### Which of the elemental crystals has the elastic constant C12 we need

Out of 11 elemental crystals, we want the one with an elastic constant C12 of 34.23 GPa within 7.00 GPa. The elastic constant C12 comes from PBEsol calculations in VASP, done candidate by candidate.

From earlier calculations we already know the mean nearest-neighbour distance of every candidate. Here they are:

```
candidate     mean nearest-neighbour distance (Å)
Au (I4/mmm)                                 2.834
Fe (hcp)                                    2.377
Sc (hcp)                                    3.169
Sr (hcp)                                    4.191
K (hcp)                                     4.608
Ta (bcc)                                    2.841
C (P6_3/mmc)                                1.536
K (bcc)                                     4.516
Sn (P6/mmm)                                 3.034
Ti (P6/mmm)                                 2.667
Cd (I4/mmm)                                 2.906
```

Earlier results for elemental crystals show that those with a larger mean nearest-neighbour distance mostly have a lower elastic constant C12. We use this to guide the choice among the candidates.

For Sn, the first candidate, the elastic constant C12 is 63.85 GPa. Above target, so we go to Sr, whose mean nearest-neighbour distance is larger at 4.191 Å. Result: 10.79 GPa. Too low. The next candidate is Sc, with a smaller mean nearest-neighbour distance of 3.169 Å, and it gives 39.10 GPa. That meets the target of 34.23 GPa within the tolerance, and the search stops here.